The electron affinity of SiO2 (P3_221) as a function of thickness of a film with (0001) faces

Calculations with PBE in GPAW 26.7.0 serve to find the thickness of a film with (0001) faces that brings the electron affinity of SiO2 (P3_221) to 4.785 eV, to within 0.010 eV. Calculations are available only at 7.4, 11, 14.7 and 18.4 Å, so the answer must be chosen from these settings.

The search begins at 18.4 Å with a value of 4.705 eV. A value below the target at the extreme first setting leaves only the settings on one side. Of these, 11 Å comes next and yields 4.780 eV. This meets the target of 4.785 eV within the tolerance, and no further runs are needed.